**Finding the biaxial strain in the (001) plane at which NbAlPb2O6 (P4/mmm) reaches a set minimum direct gap**

For NbAlPb2O6 (P4/mmm), find the biaxial strain in the (001) plane at which the minimum direct gap comes to 2.404 eV within 0.009 eV. Each run is a calculation with HSE06@PBE in GPAW. The crystal structures were relaxed beforehand with another method, PBE. At settings other than -1, 0, +1 and +2 %, no runs are possible.

To begin, 0 % is tried, giving 2.466 eV. The result lies above the target. To find the direction, a second run is made at +1 %: 2.404 eV. That result is close enough to the target of 2.404 eV, and the search stops after two runs.